# Which of the films that contain gallium has the wanted ionisation energy

The task is to find, among 10 films that contain gallium, one with an ionisation energy of 5.341 eV within 0.050 eV. Each candidate is calculated in turn with LDA in Quantum ESPRESSO 7.5. The band gap of each candidate is known from earlier calculations:

```
candidate	crystal structure	film	band gap (eV)
Ga2In2As3P(11-20)	R3m	10.2 Å	0.737
Ga3As2N(11-20)	P3m1	3.7 Å	2.065
Y2Ga5In3N10(11-20)	–	8 Å, Y at the surface	1.243
GaP(10-10)	wurtzite	9.9 Å	1.269
Al2Ga2In2As5N(11-20)	–	8 Å, N at the surface	0.851
AlGaInN3(001)	P2_1	9.8 Å	1.667
MgGaInO4(11-20)	R3m	6.6 Å	1.919
GaInN2(11-20)	P3m1	5.0 Å	0.600
GaCuSe2(110)	I-42d	3.9 Å	1.845
Al2Ga2In2As5P(11-20)	–	8 Å, P at the surface	1.043
```

Guide for the choice: in earlier results for films that contain gallium, the ionisation energy is mostly higher where the band gap is larger.

The search begins with MgGaInO4(11-20), which gives 6.391 eV. Above the target: a smaller band gap is needed, and Al2Ga2In2As5P(11-20), at 1.043 eV, gives 5.347 eV. The search therefore ends here, after two runs, with the crystal that reaches 5.341 eV.